## Looking through crystals of space group P3m1 for the right maximum zone-centre phonon frequency without LO shift

We had 9 crystals of space group P3m1 and wanted one with a maximum zone-centre phonon frequency without LO shift of 286.7 cm⁻¹, give or take 10.0 cm⁻¹. Each candidate took its own MACE-MPA-0 calculation in MACE, one after the other. The table below gave the volume per atom for every candidate, taken from earlier calculations.

```json
[
  {"candidate": "Nb3VC2", "volume per atom (Å³)": 13.32},
  {"candidate": "Ta2V2CN3", "volume per atom (Å³)": 9.73},
  {"candidate": "Zn4TeS3", "volume per atom (Å³)": 22.30},
  {"candidate": "NiPdRuSi6", "volume per atom (Å³)": 15.04},
  {"candidate": "TiVMo2N4", "volume per atom (Å³)": 9.69},
  {"candidate": "Mn2HgS3", "volume per atom (Å³)": 24.05},
  {"candidate": "HfWCN", "volume per atom (Å³)": 11.19},
  {"candidate": "Zn2CdSnO4", "volume per atom (Å³)": 14.84},
  {"candidate": "MgCu5O6", "volume per atom (Å³)": 11.70}
]
```

Earlier results for crystals of space group P3m1 showed that those with a larger volume per atom mostly had a lower maximum zone-centre phonon frequency without LO shift. We used that to guide the choice.

Our first calculation was for TiVMo2N4 and gave a maximum zone-centre phonon frequency without LO shift of 588.3 cm⁻¹.

With the result above the target, we chose Zn4TeS3, which had a larger volume per atom at 22.30 Å³, and got 303.5 cm⁻¹.

Joining the last two results with a straight line, we put the target at a volume per atom of roughly 23.04 Å³. We took Mn2HgS3, the closest one left at 24.05 Å³, and got 275.7 cm⁻¹.

Here is how this one ended. We were aiming for 286.7 cm⁻¹, and by then the results and the search rule had narrowed the volume per atom to the range from 22.30 Å³ to 24.05 Å³. None of the candidates still untried fell inside it, so the search stopped. The closest value came from Mn2HgS3, with 275.7 cm⁻¹.